### The volume per atom of AgCl (rock salt) as we varied the pressure

What we set out to find was the pressure that brought the volume per atom of AgCl (rock salt) to 20.92 Å³ within 0.10 Å³, using PBE+D3(BJ) calculations in VASP. Only the settings 0, 2, 4, 6 and 8 GPa are admissible for the calculations.

At 4 GPa, the starting point, the calculation gave 19.52 Å³.
Since pressure lowers the volume per atom, and our value was too low, we went to 2 GPa next. It came out at 20.12 Å³.
From the last two runs, a linear estimate gave about -0.7 GPa. We could not run exactly there, so we took 0 GPa and got 20.86 Å³.
That was within the tolerance, so we stopped there.